The task was to find which of 10 crystals that contain gallium has a band gap of 2.7 eV, within 0.2 eV. The band gap was calculated for one candidate at a time with HSE06 in the unnamed plane-wave code. Before these calculations, all structures were relaxed with PBEsol. Known values of the mean atomic mass for the candidates are tabulated below.

\begin{tabular}{lrr}
\hline
candidate & structure & mean atomic mass (u) \\
\hline
AlGa2As3 & Pm & 65.2 \\
ScAl3Ga4O12 & P1 & 29.8 \\
Ga2AsP & F-43m & 61.3 \\
ScGaN2 & R-3m & 35.7 \\
Sc2GaCo & P4/mmm & 54.6 \\
Al2GaInSbAs3 & Cm & 73.1 \\
YAlGa2O6 & Cm & 35.1 \\
HfGaAs2F & P-6m2 & 83.4 \\
Al2Ga3Sb5 & R3m & 87.2 \\
Li2GaInO4 & C2/m & 32.8 \\
\hline
\end{tabular}

Earlier results for crystals that contain gallium showed that those with a higher mean atomic mass mostly had a smaller band gap. This trend was used to choose the next candidate.

The search started with Sc2GaCo, which gave 0.0 eV. Too low. The next candidate, Li2GaInO4, had a lower mean atomic mass (32.8 u) and gave 4.5 eV. The last two results, joined by a straight line, indicated a mean atomic mass of roughly 41.5 u. The next candidate was ScGaN2 (35.7 u), giving 2.7 eV. The requirement was met, and no further crystals were examined.